# Determination of the pressure at which Ba2SrO3 (Cmcm) attains a specified lattice parameter a

A value of the pressure is sought for which Ba2SrO3 (Cmcm) has a lattice parameter a of 11.15 Å, within 0.01 Å. The lattice parameter a is calculated with PET-OMat-S using UPET. Runs are limited to the following settings: 0, 1.5, 3, 4.5 and 6 GPa.

The initial run is carried out at 0 GPa and gives 11.36 Å.

A value that is too high has been obtained up to this point. Given that pressure usually shortens the lattice parameters, the next run is made at 3 GPa. The result is 11.21 Å.

On a straight line through the last two results the target lies near 4.2 GPa. This is approximated by 4.5 GPa, which gives 11.15 Å.

Agreement with the target within the tolerance is reached, and the search is closed, three runs having been made.